The question here is which of 9 crystals that contain chlorine has a minimum optical phonon frequency of 87.8 cm⁻¹, within 6.0 cm⁻¹. We calculate the minimum optical phonon frequency for one candidate at a time, using rev-vdW-DF2 in VASP. Each candidate's mean atomic mass is already available and is shown in the table.

\begin{tabular}{lr}
\hline
candidate & mean atomic mass (u) \\
\hline
NiCl2 (CdI2 type) & 43 \\
LaTeCl (P6\_3mc) & 101 \\
SnPbCl4 (R-3m) & 78 \\
PbCl2 (P6\_3mc) & 93 \\
CoCl2 (R-3m) & 43 \\
In2BrCl (Amm2) & 86 \\
CuCl2 (C2/m) & 45 \\
HgCl (I4/mmm) & 118 \\
BiTeCl (P6\_3mc) & 124 \\
\hline
\end{tabular}

In crystals that contain chlorine, as earlier results show, the minimum optical phonon frequency mostly decreases as the mean atomic mass becomes higher. This served as our guide in the search. For HgCl, the first candidate, the calculated minimum optical phonon frequency is 38.0 cm⁻¹. The result is below the target. We therefore pick PbCl2, whose mean atomic mass is lower at 93 u, and obtain 24.9 cm⁻¹. The result for PbCl2 moved away from the target, against the rule of thumb, so the mean atomic mass is not all that counts. We continue the search. To bring the value up, we take CuCl2, which has a lower mean atomic mass (45 u). This gives 91.5 cm⁻¹. This crystal is the one the search was after. Finding it took three runs in total.